The task was to identify, among 14 crystals of space group R3m, a crystal with an effective hole mass of 0.405 mₑ ± 0.100 mₑ. I calculated candidates one by one using WC in SIESTA 5.4.2. From earlier calculations I already have the minimum direct gap for every candidate, as shown in the following table.

```json
[
  {"candidate": "WSiSn2O8", "minimum direct gap (eV)": 1.9},
  {"candidate": "ScZnInO4", "minimum direct gap (eV)": 1.8},
  {"candidate": "Zn3Cd2Se2S3", "minimum direct gap (eV)": 0.8},
  {"candidate": "Zn2Cd3Te5", "minimum direct gap (eV)": 0.7},
  {"candidate": "NaSbSeO", "minimum direct gap (eV)": 1.8},
  {"candidate": "GeSnTeSe", "minimum direct gap (eV)": 0.3},
  {"candidate": "Al5Sb2P3", "minimum direct gap (eV)": 0.6},
  {"candidate": "Si9Ge", "minimum direct gap (eV)": 1.3},
  {"candidate": "RbClO3", "minimum direct gap (eV)": 4.6},
  {"candidate": "Zn5Se4S", "minimum direct gap (eV)": 1.4},
  {"candidate": "KClO3", "minimum direct gap (eV)": 4.5},
  {"candidate": "CsClO3", "minimum direct gap (eV)": 4.7},
  {"candidate": "Zn3GaInO6", "minimum direct gap (eV)": 1.1},
  {"candidate": "ZnPbSeS", "minimum direct gap (eV)": 1.6}
]
```

Among crystals of space group R3m, earlier results indicate that a larger minimum direct gap usually comes with a larger effective hole mass. This tells me which candidate to try.

I started with KClO3 and obtained 2.401 mₑ. The result is above the target. Next came NaSbSeO, with a smaller minimum direct gap of 1.8 eV, which gave 1.146 mₑ. Since the value exceeds the target, I took Zn2Cd3Te5, whose minimum direct gap is smaller at 0.7 eV. The result was 0.178 mₑ. From a straight line through the last two results, the target lies at a minimum direct gap of about 1.0 eV. The run for Zn3GaInO6, the nearest remaining candidate at 1.1 eV, gave 0.949 mₑ. By a linear estimate from the last two results, the target corresponds to a minimum direct gap near 0.8 eV. The closest candidate left is Zn3Cd2Se2S3, at 0.8 eV. It gave 0.347 mₑ. This crystal is the one I was looking for.